Screening elemental crystals for a specified shear modulus

The aim is to identify, among 15 elemental crystals, a crystal whose shear modulus is 18.4 GPa to within 4.0 GPa. Candidates are calculated one after another with SevenNet-l3i5 using SevenNet. For reference, the mean nearest-neighbour distances of the candidates, taken from earlier calculations, are as follows.

```
candidate	mean nearest-neighbour distance (Å)
Cr (bcc)	2.4707
Ir (hcp)	2.7236
Cu (fcc)	2.5548
Ti (P6/mmm)	2.7010
Ru (fcc)	2.7039
Ta (bcc)	2.8767
Sn (diamond)	2.8812
Fe (bcc)	2.4617
Mo (bcc)	2.7465
Ge (I4_1/amd)	2.6906
Ge (Ia-3)	2.4809
C (diamond)	1.5463
Tc (hcp)	2.7260
Mg (fcc)	3.1919
Sr (fcc)	4.2632
```

Earlier results for elemental crystals show that those with a larger mean nearest-neighbour distance mostly have a lower shear modulus. This guides the choice of the next candidate.

Calculated first, Ir has a shear modulus of 111.1 GPa.

As the result exceeds the target, the next candidate should have a larger mean nearest-neighbour distance. Mg, with 3.1919 Å, yields 9.1 GPa.

The straight line through the two most recent results reaches the target at a mean nearest-neighbour distance of about 3.1492 Å. Sn, whose mean nearest-neighbour distance of 2.8812 Å is nearest, yields 6.0 GPa.

Sn moved the result away from the target, showing that the mean nearest-neighbour distance is not all that matters. Since the result is below target, Mo is chosen for its smaller mean nearest-neighbour distance of 2.7465 Å. It gives 32.8 GPa.

To bring the result down, a crystal with a larger mean nearest-neighbour distance is chosen, namely Ta at 2.8767 Å, and it yields 21.3 GPa.

With this result the target of 18.4 GPa is met within the tolerance, and this crystal is therefore the answer.